We have 14 crystals of space group Pmmm. We want one whose bulk modulus is 100 GPa, give or take 6 GPa. Candidates are calculated one by one with PET-OMat-S in UPET. From earlier calculations we have the volume per atom of all candidates. The table lists them.

| candidate | volume per atom (Å³) |
|---|---|
| CoCuAgPt | 14.20 |
| Co2CuPt | 12.47 |
| V2Ni5Pd5 | 13.03 |
| TiTaO4 | 11.47 |
| Co3Ni3Mo2 | 11.68 |
| TiCoRuMo | 14.02 |
| Sc4AlInOs2 | 18.93 |
| CrFePt2 | 13.38 |
| Mn2NiPt | 13.65 |
| TaCoRuMo | 14.49 |
| FeCo2Ni | 11.05 |
| Co3Ni2Ru | 11.39 |
| Pb4TeSe2S | 30.62 |
| Hf3VO8 | 10.49 |

Earlier work on crystals of space group Pmmm helps here. In those crystals, the bulk modulus mostly falls as the volume per atom rises. So we pick candidates accordingly. Start with Hf3VO8. The calculated bulk modulus is 258 GPa. Too high. The next candidate should have a larger volume per atom. We take Sc4AlInOs2 (18.93 Å³), which gives 100 GPa. That is the crystal we wanted. It took two runs.